The question considered is which share of Hf replaced by Zr brings the formation energy of Hf3CN2 (P2_1/m) to -1.5576 eV/atom, with a tolerance of 0.0020 eV/atom. It is answered by PET-OMat-S calculations in UPET 0.3.1. The search is restricted to the computed settings, namely 0, 33.3, 50, 83.3 and 100 %.

The run at 0 %, the first of the series, gives -1.5920 eV/atom. A value that is too low at the outermost setting leaves only one direction open. This was the outcome of the first run, and the search continued with 33.3 %, which gave -1.5814 eV/atom. Moving further in the same direction, the next run is made at 50 %. It gives -1.5727 eV/atom. A straight line through the last two runs reaches the target at about 79 %. The nearest available setting is 83.3 %, which gives -1.5652 eV/atom. Continuing in the same direction, the calculation at 100 % gives -1.5586 eV/atom. The result is close enough to -1.5576 eV/atom, so no further runs are needed. The search took five runs.